For Ga3AlAs4 (P3m1), the ionisation energy depends on the thickness of a film with (11-20) faces. The aim is an ionisation energy of 5.313 eV, within 0.020 eV. We calculate it with WC in SIESTA 5.4.2. A prior relaxation with PBEsol provided the crystal structures. Only the settings 4, 6, 8 and 10 Å can be computed. Values between them are not available.

The search starts at 4 Å, which gives 5.532 eV. The value from the first run is too high. That run used the outermost setting, so nothing lies further in that direction. We therefore turn to 8 Å, and obtain 5.245 eV. Since the target falls between the values at 4 Å and 8 Å, the next setting is 6 Å. It yields 5.323 eV. The target of 5.313 eV is thus met. The search required three runs.